We search for the biaxial strain in the (0001) plane at which the volume per atom of Ru3Mo (P6_3/mmc) reaches 14.139 Å³ within 0.030 Å³, computing each run with SevenNet-l3i5 in SevenNet 0.13.0. Runs are possible only at -1.5, 0, +1.5 and +3 %, and the search therefore stays within this set.

We begin with a run at 0 %. It gives 14.371 Å³. The current value is too high. Since stretching a crystal usually gives it more volume, the search moves to -1.5 %, which gives 14.146 Å³. The value falls within the tolerance. We stop the search.